Matching a wanted density within crystals of space group I4/mmm

The task is to find, among 12 crystals of space group I4/mmm, one with a density of 11.8 g/cm³ (within 0.3 g/cm³). Candidates are calculated one by one using PBE in VASP.

The mean atomic mass of every candidate is already known and listed below.

```
candidate	mean atomic mass (u)
Si2Sn	58.3
Bi2Te2O	137.8
Hf3Be	136.1
Y2HfF	93.8
AlAs3	62.9
Al2C	22.0
SrAg2B2	65.0
Sn2SeS3	68.8
Mg2ZnTe3	82.8
Cd3W	130.3
K2SiB2	25.6
Cd3O2	73.8
```

Earlier results for crystals of space group I4/mmm show that those with a higher mean atomic mass mostly have a higher density. We use this to choose the next candidate.

Candidate one is Mg2ZnTe3, which gives 5.3 g/cm³.

That is too low, so next is a crystal with a higher mean atomic mass. This is Hf3Be, at 136.1 u, and it gives 11.9 g/cm³.

Found it after two runs. The search ends.